At which biaxial strain in the (0001) plane does the minimum direct gap of GaN (wurtzite) come to 1.42 eV? We accept results within 0.03 eV. The calculations use LDA in CP2K. Only the following settings are possible for the runs: 0, +1.5, +3 and +4.5 %.

We start at 0 %. The result is 1.97 eV. The search started at one end of the range, and the result was too high. That leaves only the settings on one side. I chose +3 % for the next run. The result was 1.61 eV. From the last two runs, a straight line puts the target near +4.6 %. We use +4.5 %, which is nearest. This gives 1.41 eV. This is within the tolerance, and the search is finished.